The ionisation energy of Cs2ZrF6 (P-3m1) is to be brought to 7.616 eV, within 0.001 eV, by choice of the thickness of a film with (10-10) faces. Runs at several settings are calculated with LDA in GPAW 26.7.0. No settings other than 5.4, 10.7, 16.1 and 21.4 Å are accessible for the runs.

The first run is made at 16.1 Å, and 7.619 eV is obtained. This is too high, and with one run it is not yet known which way to go. A second run is made at 5.4 Å, giving 7.490 eV. The results at 5.4 Å and 16.1 Å lie on either side of the target. A run at 10.7 Å, in between, gives 7.616 eV. Since the tolerance is satisfied, the search stops at this point, after three runs.